# Search over pressure for a target mean nearest-neighbour distance in Li2CuBi (Heusler)

Sought here is the pressure at which Li2CuBi (Heusler) attains a mean nearest-neighbour distance of 2.63 Å, within 0.01 Å, as calculated with PBEsol in GPAW. Runs are restricted to 0, 4, 8, 12 and 16 GPa, and no intermediate settings can be computed.

The first run, at 16 GPa, gives 2.59 Å. It is known that pressure usually brings the atoms closer together. As the current value is too low, the next setting is 8 GPa, and it gives 2.67 Å. According to a straight line through the last two runs, about 12.0 GPa should meet the target. The run at 12 GPa, the closest setting, gives 2.63 Å. That is close enough to 2.63 Å, so the search stops after three runs.

Listed in the following table are all runs, in the order they were made.

```
pressure (GPa)	mean nearest-neighbour distance (Å)
16	2.59
8	2.67
12	2.63
```